The question is which of 12 sheets that contain sulfur has an electron affinity of 4.884 eV, within 0.060 eV. We calculate the electron affinity one candidate at a time, with HSE06@PBE in GPAW. Before these calculations, the structures had been relaxed with a different method, rev-vdW-DF2. Earlier calculations give the band gap of each candidate, as listed below.

| candidate | form | band gap (eV) |
|---|---|---|
| Ge6Sn2Se5S3 | single layer | 1.52 |
| CdSnP2S6 | 3 layers | 2.25 |
| Ge2Sb2S5 | 2 layers | 0.77 |
| PtSnSe3S | 2 layers | 1.15 |
| ZrSeS | single layer | 1.62 |
| PtS2 | 4 layers | 1.00 |
| GaSBr | single layer | 2.27 |
| GePbS3 | 2 layers | 2.71 |
| WS2 | 2 layers | 1.97 |
| PtSnSe2S2 | 2 layers | 1.32 |
| Ge4Se3S | single layer | 1.67 |
| MoS2 | 2 layers | 1.86 |

Among sheets that contain sulfur, a larger band gap has mostly gone with a smaller electron affinity in earlier results. We use this to decide which candidate to try. The first candidate is GaSBr, and its electron affinity comes out as 4.690 eV. We are below the target, so we move to a smaller band gap and take CdSnP2S6 (2.25 eV). The result is 3.716 eV. The result for CdSnP2S6 moved away from the target, against the rule of thumb, so the band gap is not all that counts. We continue with the search. Since the value is too low, we pick a candidate with a smaller band gap. That is PtSnSe3S, at 1.15 eV, which yields 4.831 eV. With this crystal the target of 4.884 eV is met, and the search ends after three runs.